We search for the pressure that brings the volume per atom of TiVMoN3 (P3m1) to 9.093 Å³, with a tolerance of 0.008 Å³. Each run uses PBEsol in VASP. Only the settings 0, 2, 4 and 6 GPa are available for runs.

We start at 0 GPa and obtain 9.194 Å³. The value so far is too high. Since pressure lowers the volume per atom, the next run uses 2 GPa. It gives 9.141 Å³. The last two runs define a line that meets the target near 3.8 GPa. Running at 4 GPa, the nearest setting, gives 9.088 Å³. The result lies within the tolerance, and the target of 9.093 Å³ is met after three runs.

The table below lists all runs described above, in the order in which they were made.

```
pressure (GPa)  volume per atom (Å³)
0                              9.194
2                              9.141
4                              9.088
```